Task: find the biaxial strain in the (0001) plane at which HfTaFe4 (P6_3mc) has a strain normal to the plane of 0.531 % (tolerance 0.100 %). Calculations are run with PBE in VASP. Only the settings -1.5, -0.75, +0.75 and +1.5 % are available for calculation.

At -1.5 %, 1.074 % is obtained.
Result so far: too high. It is known that a crystal that is stretched in a plane usually gets thinner across it. Accordingly, +0.75 % was run next and gave -0.424 %.
The last two runs, joined by a straight line, put the target near -0.68 %. At -0.75 %, the nearest available setting, 0.479 % is obtained.
The result lies within the tolerance of the target, so the search was ended after three runs.

The runs described above are tabulated below in order of execution.

```
strain (%),normal strain (%)
-1.5,1.074
0.75,-0.424
-0.75,0.479
```